We want the biaxial strain in the (11-20) plane that brings the volume per atom of InP (wurtzite) to 24.7 Å³, to within 0.1 Å³. Calculations with PET-OMat-S+D3(BJ) in UPET are used to find it. Runs are limited to -3, -2, -1 and 0 %, and no other setting can be chosen.

The search begins with a run at 0 %, which gives 25.6 Å³. The current value is too high. Since stretching a crystal usually gives it more volume, the next setting has to lie on the side that corrects this, which is -2 %. It gives 25.0 Å³. From a straight line through the last two points, the target should lie near -3.0 %. The nearest setting we can use is -3 %, and it gives 24.7 Å³. Since this is close enough to 24.7 Å³, within the tolerance, no further runs are needed. The search took three runs in total.